Which thickness of a hydrogen-capped film with (001) faces gives Ge (diamond) a band gap of 1.10 eV, within 0.04 eV? Runs with PBE in VASP 6.6.1 are used to find it. The structures used here come from an earlier relaxation with PBEsol. Runs are available only at 5.7, 7.1, 8.5 and 10 Å.

The search starts at 8.5 Å. The result is 1.24 eV. The result is too high. To learn the direction, a second run is made at 7.1 Å. It gives 1.51 eV.

The value moved away from the target. So the next run is at 10 Å, in the other direction. It gives 1.12 eV. This value lies close enough to the target of 1.10 eV. The search is complete.

All runs are listed below in the order they were made.

```
thickness (Å)  band gap (eV)
8.5                     1.24
7.1                     1.51
10                      1.12
```